## Finding the pressure at which Cs2CaSnBr6 (P4/mmm) reaches a wanted minimum direct gap

We look for the pressure at which Cs2CaSnBr6 (P4/mmm) has a minimum direct gap of 1.258 eV (to within 0.020 eV), using optB88-vdW in VASP. We used structures previously relaxed at the PBE level. Runs can be performed at 0, 0.5, 1 and 2 GPa, but not at any intermediate setting.

At 0.5 GPa, the first result is 1.341 eV. This is too high, and one run does not show which way to go, so we try 1 GPa, which gives 1.263 eV. This matches the target of 1.258 eV within the tolerance, so the search ends.